Out of 11 crystals of three elements, I wanted one whose effective electron mass came to 0.25 mₑ within 0.02 mₑ. I ran RPBE calculations in VASP, one candidate after another.

The minimum direct gap of each candidate was already known from earlier calculations:

<table>
<tr><th>candidate</th><th>structure</th><th>minimum direct gap (eV)</th></tr>
<tr><td>Sc5GaN6</td><td>P2/m</td><td>0.416</td></tr>
<tr><td>Ge2N2O</td><td>Cmc2_1</td><td>2.408</td></tr>
<tr><td>KYS2</td><td>R-3m</td><td>3.196</td></tr>
<tr><td>Al4As3P</td><td>Pmm2</td><td>1.561</td></tr>
<tr><td>NaYS2</td><td>R-3m</td><td>3.228</td></tr>
<tr><td>Zn2TeSe</td><td>P3m1</td><td>0.493</td></tr>
<tr><td>Si2N2O</td><td>Cmc2_1</td><td>4.953</td></tr>
<tr><td>RbYS2</td><td>R-3m</td><td>3.114</td></tr>
<tr><td>Ti2N2O</td><td>Cmc2_1</td><td>2.088</td></tr>
<tr><td>ZrSiC2</td><td>P3m1</td><td>0.851</td></tr>
<tr><td>Ge2SnO6</td><td>C222</td><td>2.346</td></tr>
</table>

Earlier results for crystals of three elements showed that those with a larger minimum direct gap mostly had a larger effective electron mass, so I used that to guide the choice. First I calculated Ge2N2O. Its effective electron mass was 0.31 mₑ. The result was above the target, so the next candidate needed a smaller minimum direct gap. I chose Ti2N2O (2.088 eV), which gave 0.97 mₑ. The step to Ti2N2O led away from the target, against expectation, so the minimum direct gap did not tell the whole story. The search continued. Since the value was too high, I went for Sc5GaN6, with a smaller minimum direct gap of 0.416 eV. It came out at 0.26 mₑ. The result was within the tolerance, so the search among the crystals ended here after three runs.